The question addressed here is which pressure gives Zr2HfTiO8 (Cm) an effective electron mass of 0.926 mₑ, to within 0.008 mₑ. Runs are carried out with PBE in Quantum ESPRESSO. The set of permitted settings is limited to 0, 4, 8 and 12 GPa, and any run must use one of these.

A first calculation at 0 GPa returns 1.040 mₑ. The first run was made at one end of the range of settings, and its value came out too high. Only settings on one side of it therefore remain, so 4 GPa was run next, giving 0.979 mₑ. The last two points, joined by a straight line, meet the target at around 7.5 GPa. Taking the nearest available setting, 8 GPa, the result is 0.923 mₑ. This is within tolerance of the target, so the search ends here.